At which strain along [0001] under uniaxial stress does the volume per atom of Al3GaIn2N6 (P31m) reach 12.399 Å³, within 0.020 Å³? Calculations with MACE-MPA-0+D3(BJ) in MACE answer this. Only the settings -2.4, -1.2, 0, +1.2 and +2.4 % are available for runs.

At 0 %, the first run yields 12.216 Å³. The value so far is too low. It is known that stretching a crystal usually gives it more volume. The next run therefore used +1.2 % and gave 12.300 Å³. Drawing a straight line through the last two results gives about +2.6 %. The run at +2.4 %, the nearest setting, yields 12.389 Å³. This is within the tolerance, and the search ends.

The table below lists all runs in the order they were made.

| strain (%) | volume per atom (Å³) |
|---|---|
| 0 | 12.216 |
| 1.2 | 12.300 |
| 2.4 | 12.389 |